Matching the lattice parameter c of GaInO3 (P6_3/mmc) to a target by changing the share of Ga replaced by Al

Calculations with r2SCAN in the unnamed code are used to find at which share of Ga replaced by Al the lattice parameter c of GaInO3 (P6_3/mmc) comes to 12.034 Å, within 0.002 Å. Calculations can be done at 0, 7.14, 12.5 and 25 % only.

A first calculation at 25 % yields 12.002 Å. The starting setting was at the edge of the range, and its value is too low. So the search can only move one way. Next is 12.5 %, with a result of 12.023 Å. A linear estimate from the last two runs puts the target near 6.0 %. We run at 7.14 %, the closest setting, and get 12.033 Å. At 7.14 %, the result of 12.033 Å lies within tolerance of the target. The search ends here.